# Which of the crystals that contain zirconium has the wanted formation energy

Here 11 crystals that contain zirconium are searched for a formation energy of −2.35 eV/atom, within 0.10 eV/atom. LDA runs in SIESTA take them one after another.

Candidates and their mean nearest-neighbour distance, from earlier calculations:

```
candidate,mean nearest-neighbour distance (Å)
ZrHf3Se2S6 (Pm),2.53
ZrHfO4 (R-3m),2.16
ZrNb2Pb3O9 (Pm),2.14
Zr3GeO8 (Amm2),1.97
Zr2Mn3Fe3N2 (P-4m2),2.04
ZrReTe2S2 (P-6m2),2.63
BaSrZr2O6 (Pmm2),2.20
ZrTi3Te3Se5 (P3m1),2.64
Zr3TiN4 (R-3m),2.22
Zr2TiWSi4 (Pmm2),2.57
ZrHfTi2S8 (P2/m),2.43
```

Among crystals that contain zirconium, those with a larger mean nearest-neighbour distance mostly have a higher formation energy, according to earlier results. The choice follows that.

The first candidate is ZrTi3Te3Se5. Its formation energy comes out as −1.06 eV/atom. Too high. A crystal with a smaller mean nearest-neighbour distance comes next: ZrHfTi2S8, at 2.43 Å. It gives −1.69 eV/atom. Joining the last two results by a straight line points to a mean nearest-neighbour distance of roughly 2.21 Å. BaSrZr2O6 lies nearest with 2.20 Å and yields −3.86 eV/atom. To bring the value up, the next candidate has a larger mean nearest-neighbour distance: Zr3TiN4 (2.22 Å). It returns −2.38 eV/atom. That matches −2.35 eV/atom within the tolerance, so this is the crystal.